Which strain along [010] under uniaxial stress brings the maximum zone-centre phonon frequency without LO shift of AlIn2AsP2 (Imm2) to 422 cm⁻¹ within 1 cm⁻¹? Runs with PBEsol in VASP 6.6.1 answer this. The available settings are -3, -2, -1 and 0 %. No other settings can be run.

A first calculation at 0 % returns 417 cm⁻¹.

The first run used an end setting and gave a value that was too low. Only settings on one side remain. The next is -1 %, which gives 422 cm⁻¹. The value is close enough. The search ends after two runs.